The band gap of SnS2 (CdI2 type) depends on the biaxial strain in the (0001) plane. The setting at which it reaches 1.86 eV, within 0.01 eV, is located here by calculations with G0W0@PBE in VASP. Structural relaxation preceded these calculations and was carried out with PBE+D3(BJ). Calculations can be performed only at the following settings: -1, -0.5, 0, +0.5 and +1 %.

The initial run is made at -0.5 %. It gives 2.00 eV. The result lies above the target. To establish which way to move, a second run is made at 0 %, yielding 1.93 eV. A straight line through the last two runs reaches the target at about +0.50 %. The nearest available setting is +0.5 %, which gives 1.86 eV. The result is thus close enough to the target, and the search is complete after three runs.